Task: find the share of P replaced by As at which the mean nearest-neighbour distance of CdSnP2 (I-42d) reaches 2.5224 Å, within 0.0040 Å. Calculations use LDA in SIESTA 5.4.2. The available settings are limited to 0, 25, 50, 75 and 100 %, and no runs are possible in between.

The initial calculation is made at 75 % and returns 2.5572 Å. Above target. A run at 100 % is added to determine the direction and returns 2.6132 Å. The last two runs, joined by a straight line, point to roughly 59 %. Run at 50 %: 2.5488 Å. A straight line through the last two runs reaches the target at about 30 %. The nearest available setting, 25 %, gives 2.5308 Å. The value moved toward the target without reaching it. A run further on, at 0 %, yields 2.5203 Å. That meets the target of 2.5224 Å within the set tolerance, so no further runs are needed. Exactly 2.5224 Å would correspond to about 5.0 %, by interpolation between runs.

The runs described above are listed below in the order in which they were carried out.

| share replaced (%) | mean nearest-neighbour distance (Å) |
|---|---|
| 75 | 2.5572 |
| 100 | 2.6132 |
| 50 | 2.5488 |
| 25 | 2.5308 |
| 0 | 2.5203 |